We look among 10 crystals of space group P4/mmm that contain platinum for one whose Debye temperature is 338.5 K, to within 8.0 K. Each candidate is calculated separately with PBEsol in the unnamed plane-wave code.

Earlier calculations give the mean nearest-neighbour distance for each candidate, as follows.

```
candidate  mean nearest-neighbour distance (Å)
Y2ZnPt                                    3.00
NiCu2Pt                                   2.57
Pt5Rh                                     2.73
Al2PtRu                                   2.60
Ta2Al5Pt                                  2.73
CdPtTeSe                                  2.76
Al5Co4Pt                                  2.47
NiPt2Sn                                   2.76
CoNiPt4                                   2.59
MgTaPt2                                   2.78
```

Among crystals of space group P4/mmm that contain platinum, a larger mean nearest-neighbour distance has mostly gone with a lower Debye temperature in earlier results, so the search uses that. We start with CdPtTeSe, which gives 219.7 K. The result is below the target, so we move to a smaller mean nearest-neighbour distance. NiCu2Pt has 2.57 Å and gives 337.7 K. So this is the crystal we were looking for.